Calculations with r2SCAN in GPAW, one candidate at a time, are used to find which of 11 crystals that contain mercury has a volume per atom of 31.5 Å³, within 0.7 Å³. We already know the mean atomic mass of all candidates:

| candidate | structure | mean atomic mass (u) |
|---|---|---|
| K4HgP2 | R-3m | 59.8 |
| AuHg2 | P4/mmm | 199.4 |
| HgS | wurtzite | 116.3 |
| ZnBeHgTe3 | P3m1 | 109.6 |
| Ba2HgH6 | I4/mmm | 53.5 |
| TiCu2HgS4 | I-42m | 63.0 |
| SrHg | CsCl type | 144.1 |
| Be2Hg2SeS3 | P3m1 | 74.3 |
| HgP2 | P2_1/c | 87.5 |
| Be3HgSe2S2 | Pmm2 | 56.2 |
| MgHg3Te4 | P-43m | 142.1 |

Earlier calculations on crystals that contain mercury show that the volume per atom mostly increases with the mean atomic mass. This rule, which we apply only to crystals that contain mercury, guides the choice.

We start with Be3HgSe2S2. The calculation gives 18.4 Å³. The value falls short, which points to a crystal with a higher mean atomic mass. For SrHg (mean atomic mass 144.1 u) the calculation yields 31.5 Å³. That matches the target of 31.5 Å³, and the search is complete.